## Searching bismuth-doped crystals for the desired substitution energy

Among 11 bismuth-doped crystals, the one with a substitution energy of 3.45 eV, within 0.20 eV, was sought by calculating one candidate after another with PBEsol in the unnamed code. The table below lists the distance to the site's neighbours of each candidate, as known from earlier calculations.

<table>
<tr><th>candidate</th><th>crystal structure</th><th>defect</th><th>mean distance to neighbours (Å)</th></tr>
<tr><td>Hf2Ti5N7</td><td>C2/m</td><td>Bi-doped, cell of 28 atoms</td><td>2.337</td></tr>
<tr><td>TiTaNb2N4</td><td>P3m1</td><td>Bi-doped, cell of 32 atoms</td><td>2.381</td></tr>
<tr><td>NbW2S6</td><td>–</td><td>Bi-doped, sheet, cell of 45 atoms</td><td>2.953</td></tr>
<tr><td>Ta2O5</td><td>C2/c</td><td>Bi-doped, cell of 28 atoms</td><td>2.095</td></tr>
<tr><td>W2Mo3Si3</td><td>Ibam</td><td>Bi-doped, cell of 32 atoms</td><td>2.706</td></tr>
<tr><td>Zn5Be2Se3S4</td><td>R3m</td><td>Bi-doped, cell of 42 atoms</td><td>2.533</td></tr>
<tr><td>Zn3TeSeS</td><td>P3m1</td><td>Bi-doped, cell of 36 atoms</td><td>2.633</td></tr>
<tr><td>SiGe</td><td>Cm</td><td>Bi-doped, −1% biaxial strain in the (10-10) plane, cell of 54 atoms</td><td>2.636</td></tr>
<tr><td>Cu4SeO</td><td>P-43m</td><td>Bi-doped, cell of 24 atoms</td><td>2.552</td></tr>
<tr><td>BaAu2SnS4</td><td>C222_1</td><td>Bi-doped, cell of 32 atoms</td><td>2.672</td></tr>
<tr><td>Zn7TeSe2S4</td><td>R3m</td><td>Bi-doped, cell of 42 atoms</td><td>2.852</td></tr>
</table>

For bismuth-doped crystals, previous results indicate that the substitution energy is mostly lower when the distance to the site's neighbours is larger, and the search made use of this. The first calculation, for Bi-doped BaAu2SnS4, gives a substitution energy of 1.13 eV. Being too low, the result leads to Bi-doped Zn5Be2Se3S4, a candidate with a smaller distance to the site's neighbours of 2.533 Å. Its calculation gives 3.35 eV. This is the crystal that was sought, and the search ends here.